The aim is to find the strain along [0001] under uniaxial stress at which Ti4AlCoN2 (P-6m2) attains a mean nearest-neighbour distance of 2.1988 Å (tolerance 0.0020 Å). Calculations with PBEsol in VASP are used to answer this. The runs were restricted to -3, -1.5, 0, +1.5 and +3 %, and no other settings can be evaluated.

The run at 0 % returns 2.2132 Å.

At this stage the result is too high. It is known that stretching a crystal usually moves its atoms apart. The search therefore moves to -3 %, where the value is 2.1991 Å. This lies within the tolerance, and the search ends here.